## A target work function sought within films with (010) faces that contain oxygen

Which of 10 films with (010) faces that contain oxygen has a work function of 5.161 eV, to within 0.100 eV? Candidates are calculated one after another with PBE in SIESTA 5.4.2.

The mean nearest-neighbour distance of each candidate is known from earlier calculations and is listed below.

```
candidate       crystal structure                     film  mean nearest-neighbour distance (Å)
MgZn2CdO4(010)               Amm2                    4.0 Å                                 1.97
Sn2SO3(010)                     –   12 Å, S at the surface                                 2.12
Li2CuO2(010)                 Immm                    7.4 Å                                 1.94
Ti2SO(010)                   Imm2                    6.1 Å                                 2.10
Na2PtO2(010)                 Immm                    7.0 Å                                 2.15
Ta2Se2O3(010)                   –  13 Å, Se at the surface                                 2.12
HfSn3O8(010)                 Cmmm                    3.4 Å                                 2.07
Sn2SeO3(010)                    –  12 Å, Se at the surface                                 2.14
BaSrCuO3(010)                Imm2                    6.0 Å                                 2.17
LiTaO3(010)                  Cmcm                   11.3 Å                                 1.89
```

Previous results for films with (010) faces that contain oxygen suggest that the work function is mostly smaller when the mean nearest-neighbour distance is larger, and the candidates are chosen accordingly.

The initial calculation, for MgZn2CdO4(010), returns 4.940 eV. With the value too low, Li2CuO2(010) is chosen next for its smaller mean nearest-neighbour distance of 1.94 Å. The calculation returns 3.325 eV. The calculation for Li2CuO2(010) does not follow the rule of thumb, as the result moves away from the target. Other factors besides the mean nearest-neighbour distance therefore play a part, and further candidates are examined. With the value too low, LiTaO3(010) is chosen next for its smaller mean nearest-neighbour distance of 1.89 Å. The calculation returns 5.201 eV. This is close enough to the target of 5.161 eV, and the search concludes with this crystal after three runs.